## Search among films that contain tellurium for a target electron affinity

The search covers 12 films that contain tellurium. Electron affinity is calculated successively with HSEsol in VASP 6.6.1 until a value within 0.040 eV of 3.828 eV is found. Input structures: relaxed with PBE.

The table lists the band gap of every candidate, taken from earlier calculations.

```
candidate          crystal structure    film  band gap (eV)
SnTe(001)                  rock salt  16.0 Å           0.57
GeSnSb2Te5(010)                   Cm  12.4 Å           0.79
TlMo3Te3(0001)                P6_3/m   9.2 Å           0.48
HgZnTe2(11-20)                  P3m1   6.8 Å           2.10
MgTe(10-10)                NiAs type  14.7 Å           1.90
NaAuTe(11-20)               P6_3/mmc   7.1 Å           2.24
LiGaTe2(110)                   I-42d   9.1 Å           2.55
RbCuTe(100)                   P4/nmm  11.8 Å           1.43
GeSn2Te2Se(11-20)               P3m1   6.5 Å           0.93
HgTe(110)                zinc blende   7.1 Å           1.29
ZnCdTe2(11-20)                  P3m1   6.8 Å           2.64
Mg4Te3Se(010)                     Cm  11.3 Å           3.19
```

In earlier results for films that contain tellurium, band gap and electron affinity mostly move in opposite directions: a larger band gap means a smaller electron affinity. This informs which candidate is tried. For ZnCdTe2(11-20), the first candidate, the calculation gives 3.420 eV. Below target. A candidate with a smaller band gap is taken: MgTe(10-10), band gap = 1.90 eV, giving 4.270 eV. Fitting a straight line to the last two points gives a band gap of about 2.28 eV. NaAuTe(11-20), at 2.24 eV, is the nearest match left. It yields 3.440 eV. A straight line through the last two results puts the target at a band gap of about 2.08 eV. Of the candidates left, HgZnTe2(11-20) comes nearest, at 2.10 eV, and it gives 3.803 eV. This crystal fits the search, which ends after four runs.